This search looked among 10 crystals that contain calcium for one with a density of 6.76 g/cm³, within 0.20 g/cm³, calculating one candidate after another with PBEsol in Quantum ESPRESSO.

The mean atomic mass of each candidate was already known and is listed below.

```
candidate                  mean atomic mass (u)
CaYMg4 (P-6m2)                               38
Ca4Se3O (Pm-3m)                              52
CaCl2 (fluorite)                             37
Ca6SeSO4 (P-3m1)                             35
CaTaO3 (cubic perovskite)                    54
SrCaTiRuO6 (Pmmm)                            37
CaMnSi (P4/nmm)                              41
Ca2LaTaN4 (I-4m2)                            57
CaHfN2 (R-3m)                                62
CaLa (P4/mmm)                                89
```

For crystals that contain calcium, a higher mean atomic mass had mostly gone with a higher density in earlier results, and this was used to decide which candidate to try.

The calculation for CaCl2, taken first, gave 2.54 g/cm³. Since the value fell short of the target, CaHfN2, with its higher mean atomic mass of 62 u, was taken next, giving 8.00 g/cm³. A straight line through the last two results put the target at a mean atomic mass of about 56 u. Of the candidates left, Ca2LaTaN4 came nearest, at 57 u, and gave 6.74 g/cm³. This crystal met the target within the tolerance, so the search ended here.